**Matching a target band gap within crystals that contain nickel**

Calculations with HSEsol in VASP are used, one candidate at a time, to find which of 13 crystals that contain nickel reaches a band gap of 1.5 eV, allowing 0.2 eV. Before these calculations, each structure was relaxed with PBE. The following table lists the candidates with the mean atomic mass of each, taken as known.

```
candidate            structure  mean atomic mass (u)
TiNiSi            half-Heusler                 44.88
Li3Ni2SbO6                C2/c                 29.66
NiP2                      C2/c                 40.21
LiNiIO6                   P312                 32.06
K2NiF6                   Fm-3m                 27.88
CaNiSi2O6                 C2/c                 25.09
Ti2MnNiO6                   R3                 30.54
KNiF3         cubic perovskite                 30.96
Cs2Ni3Se4                 Fmmm                 84.20
Cs2NiF6                  Fm-3m                 48.72
LiNiBrO6                  P312                 26.84
Ni2TeSe                  P-6m2                 80.99
Co4NiPdPt2O8              C2/m                 57.44
```

Within crystals that contain nickel, previous results suggest that a higher mean atomic mass usually comes with a smaller band gap, so the mean atomic mass serves as a guide. First to be calculated is KNiF3, which comes out at 6.0 eV. Since the result lies above the target, the next candidate should have a higher mean atomic mass. The crystal Ni2TeSe, with 80.99 u, gives 0.0 eV. As the result is too low, the search moves to a lower mean atomic mass and takes Co4NiPdPt2O8 (57.44 u), which comes out at 0.0 eV. To bring the result up, a crystal with a lower mean atomic mass is needed, and NiP2, with a mean atomic mass of 40.21 u, gives 1.4 eV. The result lies within the allowed deviation from the target, and this crystal ends the search.